Adjusting the biaxial strain in the (001) plane to set the mean nearest-neighbour distance of MgZn3O4 (Pmm2)

The question here is at which biaxial strain in the (001) plane the mean nearest-neighbour distance of MgZn3O4 (Pmm2) reaches 1.9759 Å, within 0.0004 Å. We answer it with MACE-MPA-0+D3(BJ) calculations in MACE 0.3.16. Keep in mind that calculations can be run only at -1.5, -0.75, 0, +0.75 and +1.5 %, so the answer has to be one of these settings.

A first run at 0 % yields 1.9807 Å. The result so far is too high, and stretching a crystal usually moves its atoms apart. On that basis the search continues with -1.5 %, which returns 1.9757 Å. That is close enough to the target of 1.9759 Å, and the search stops after two runs. For reference, interpolating between runs gives about -1.440 % as the setting for exactly 1.9759 Å.